We wanted to find the pressure at which AgCl (rock salt) had a volume per atom of 21.406 Å³, give or take 0.030 Å³. For that we ran GFN1-xTB in tblite. Only the settings 0, 0.5, 1, 1.5 and 2 GPa are admissible for the calculations.

We opened with a run at 0 GPa. It returned 21.717 Å³.
At this point the value was too high. We knew that pressure lowers the volume per atom, so we moved to 1 GPa, which gave 21.390 Å³.
This result was close enough to the target of 21.406 Å³, and the search ended after two runs.
Interpolating between the runs, we found that exactly 21.406 Å³ would have been reached at about 0.951 GPa.